## Adjusting the strain along [001] under uniaxial stress to bring TiAlIrRu (P4mm) to a target volume per atom

Search for the strain along [001] under uniaxial stress that brings the volume per atom of TiAlIrRu (P4mm) to 14.031 Å³, within 0.010 Å³, using PBEsol calculations in GPAW 26.7.0. The available settings are -1.5, 0, +1.5 and +3 %. No runs are possible between or beyond them.

Starting at 0 % gives 13.828 Å³.

As the value is too low and stretching a crystal usually gives it more volume, the search moves to +3 %. This gives 14.036 Å³. This is close enough to 14.031 Å³, so the search ends here, after two runs.